Selecting a crystal from crystals that contain barium by its product of resistivity and mean free path

To find which of 11 crystals that contain barium reaches a product of resistivity and mean free path of 27.998 ×10⁻¹⁶ Ω m² within 1.000 ×10⁻¹⁶ Ω m², the candidates are calculated in turn with r2SCAN in the unnamed code. For each candidate, the volume per atom is already known from previous calculations and is listed below.

| candidate | volume per atom (Å³) |
|---|---|
| BaRh2P2 (I4/mmm) | 19.82 |
| BaAl3Cu (I4mm) | 21.99 |
| Ba2N (R-3m) | 35.57 |
| Ba3MgO (Pm-3m) | 35.01 |
| BaZn3Ga (I4mm) | 21.91 |
| BaNi2As2 (I4/mmm) | 20.08 |
| BaAlGe (P-6m2) | 28.48 |
| BaTaO3 (cubic perovskite) | 13.70 |
| BaIn2 (Imma) | 32.61 |
| BaSi2 (R-3m) | 27.48 |
| BaZn2Ni (R3m) | 22.49 |

Previous results for crystals that contain barium point to a common trend, in which candidates with a larger volume per atom mostly have a larger product of resistivity and mean free path. This trend is used to pick the next candidate. The search begins with BaNi2As2, which gives 11.712 ×10⁻¹⁶ Ω m². The last result falls short of the target, so BaSi2 (R-3m) is calculated next, with a larger volume per atom of 27.48 Å³. It gives 49.891 ×10⁻¹⁶ Ω m². From the last two points, a straight line predicts a volume per atom of roughly 23.24 Å³. The nearest remaining crystal is BaZn2Ni, with 22.49 Å³. It yields 13.548 ×10⁻¹⁶ Ω m². The search ends here without a match. Judging by the results so far and the rule that guided the search, the wanted crystal should have a volume per atom between 22.49 Å³ and 27.48 Å³, yet none of the untried candidates falls in that range. The closest result came from BaZn2Ni, at 13.548 ×10⁻¹⁶ Ω m².